Search over pressure for a target density in LaPd3B (Pm-3m)

This search aimed to find the pressure that brings the density of LaPd3B (Pm-3m) to 8.95 g/cm³, within 0.05 g/cm³. All runs used LAK in VASP 6.6.1. Calculations could be set up at 0, 4, 8 and 16 GPa and at no other settings.

Starting at 0 GPa, we obtained 8.68 g/cm³. Because pressure raises the density and the last result was too low, the next setting followed directly: 8 GPa. Its run gave 9.22 g/cm³.

Drawing a straight line through the last two results put the target near 4.0 GPa. The closest setting we could use was 4 GPa. It gave 8.96 g/cm³. The value was within the tolerance, so we stopped after three runs.